This memo records a search for the strain along [110] under uniaxial stress at which BaTiO3 (P4mm) has a density of 6.049 g/cm³, within 0.004 g/cm³, using PBEsol in Quantum ESPRESSO 7.5. Runs are available only at the following settings: -2.4, -1.2, 0, +1.2 and +2.4 %.

At 0 %, the first result is 6.074 g/cm³.

Value so far: too high. Known behaviour: stretching a crystal usually lowers its density. Next setting: +1.2 %, result 6.047 g/cm³.

This satisfies the tolerance, so no further runs are needed. Total: two runs.

Interpolation between the runs puts exactly 6.049 g/cm³ at about +1.11 %.